## How the ionisation energy of SiGe (zinc blende) depends on thickness of a hydrogen-capped film with (110) faces

The question is at which thickness of a hydrogen-capped film with (110) faces the ionisation energy of SiGe (zinc blende) reaches 4.58 eV, within 0.02 eV. I answered it with PW91 calculations in VASP. The structures were not relaxed with the method used here. That step was done with PBEsol. At the moment the only settings I can compute are 3.9, 5.9, 7.9 and 9.8 Å.

Starting at 5.9 Å, I got 4.78 eV.

This is too high. I needed a second point to see the direction. At 3.9 Å I get 5.05 eV.

The result moved away from the target. The next run, at 9.8 Å on the other side, gives 4.59 eV.

That is within the tolerance, so the search stops here.

Below are all the runs I just described, in the order they were made.

```
thickness (Å),ionisation energy (eV)
5.9,4.78
3.9,5.05
9.8,4.59
```